**Controlling the minimum direct gap of Cd2SeS (P3m1) with the biaxial strain in the (0001) plane: a worked exercise**

We want the biaxial strain in the (0001) plane at which Cd2SeS (P3m1) has a minimum direct gap of 0.617 eV. A deviation of up to 0.010 eV is acceptable. The calculations use PBEsol in GPAW. The calculations are limited to the settings -4.5, -3, -1.5 and 0 %.

Step 1: run at 0 %. The value is 0.667 eV.

The first setting lies at the end of the range. Its value is too high. So the search continues on the one side that is left, with -3 %. This gives 0.546 eV.

From the last two points, a straight line predicts the target at roughly -1.2 %. We choose -1.5 %, which is closest. The result is 0.621 eV.

This lies within the tolerance, so we are done.